Search for a given elastic constant C11 among crystals that contain beryllium

The aim is to identify, among 12 crystals that contain beryllium, a crystal whose elastic constant C11 is 116 GPa within 3 GPa. Calculations with PET-MAD-S 1.6 in UPET 0.3.1 are performed on one candidate at a time.

The mean nearest-neighbour distances of the candidates are known from previous calculations and are given below.

```
candidate           mean nearest-neighbour distance (Å)
LiBeSb (P6_3/mmc)                                 2.616
BeCd3SeS3 (P3m1)                                  2.414
Be2SiSnAs4 (I-4)                                  2.318
Mg2Zn3BeTe6 (P3m1)                                2.623
BeSe (zinc blende)                                2.236
BeS (wurtzite)                                    2.108
Mg2BeCd4Se7 (R3m)                                 2.529
Zn3BeSeS3 (R3m)                                   2.261
Mg3Be2Se4S (I-4m2)                                2.390
BeAgSb (P6_3mc)                                   2.475
LiBe2Ge2 (P4/nmm)                                 2.386
Be2HgP2 (P-3m1)                                   2.343
```

Among crystals that contain beryllium, previous calculations indicate that a larger mean nearest-neighbour distance generally accompanies a lower elastic constant C11. The search is directed accordingly.

Starting with BeCd3SeS3, the calculated elastic constant C11 amounts to 68 GPa. The value lies below the target. The next candidate is therefore BeSe, with a smaller mean nearest-neighbour distance of 2.236 Å, and its calculation yields 129 GPa. A straight line through the last two results places the target at a mean nearest-neighbour distance of about 2.274 Å. Among the remaining candidates, Zn3BeSeS3 comes nearest, with 2.261 Å, and gives 128 GPa. The value lies above the target. The next candidate is therefore Be2SiSnAs4, with a larger mean nearest-neighbour distance of 2.318 Å, and its calculation yields 116 GPa. Accordingly, this is the crystal sought, and no further candidates need to be examined.